We want the share of S replaced by O at which KYS2 (R-3m) has a mean nearest-neighbour distance of 2.46 Å, give or take 0.02 Å. To find it we run PBEsol calculations with VASP. Keep in mind, though, that runs are possible at 0, 25, 50, 75 and 100 % and nowhere in between.

We start at 25 %, which gives 2.62 Å.
That's above the target. Since one run can't tell us the direction, we add a run at 0 %, which gives 2.84 Å.
Drawing a straight line through the last two points puts the target near 43 %, so we go to 50 %, the closest available setting, and get 2.54 Å.
The linear estimate from the last two runs is about 63 %. We take 75 %, as close as we can get, which gives 2.45 Å.
That is close enough, and with four runs made the search is finished.